Screening single layers that contain sulfur for a target electron affinity

Aim: among 13 single layers that contain sulfur, find one with an electron affinity of 4.526 eV, within 0.060 eV. Candidates are calculated one by one with HSE06@PBE in GPAW. Relaxation of the structures was done earlier with rev-vdW-DF2, not with the method used here. The table lists the band gap of each candidate, as known from earlier calculations.

| candidate | band gap (eV) |
|---|---|
| CdSnP2S6 | 2.623 |
| PtS2 | 2.658 |
| ZrSeS | 1.618 |
| WS2 | 2.425 |
| GePbS3 | 3.092 |
| Ge6Sn2Se5S3 | 1.522 |
| SnSO4 | 5.611 |
| MoS2 | 2.411 |
| GaSBr | 2.272 |
| Pb3SO6 | 3.740 |
| Ge4Se3S | 1.670 |
| Ge2Sb2S5 | 0.970 |
| PtSnSe2S2 | 1.445 |

For single layers that contain sulfur, earlier results suggest that the electron affinity is mostly smaller where the band gap is larger, so the choice follows the band gap.

The first candidate, GePbS3, gives 3.357 eV.

The result is too low. Next comes PtSnSe2S2, whose band gap is smaller (1.445 eV). It gives 4.513 eV.

The result for PtSnSe2S2, 4.513 eV, lies close enough to 4.526 eV. This took two runs.